## Search over biaxial strain in the (100) plane for a target strain normal to the plane in CoNiSi2 (Pmn2_1)

The task was to find the biaxial strain in the (100) plane at which the strain normal to the plane of CoNiSi2 (Pmn2_1) reached 4.106 %, within 0.400 %. This was determined with PET-OMat-S calculations in UPET. The available runs covered -2, -1, +1 and +2 %, and nothing in between or beyond.

The first run, at -1 %, gave 1.992 %.

The last result was too low. The next setting, -2 %, was chosen on the side indicated by the fact that a crystal that is stretched in a plane usually gets thinner across it. It gave 3.932 %.

The tolerance was met, and the search ended here.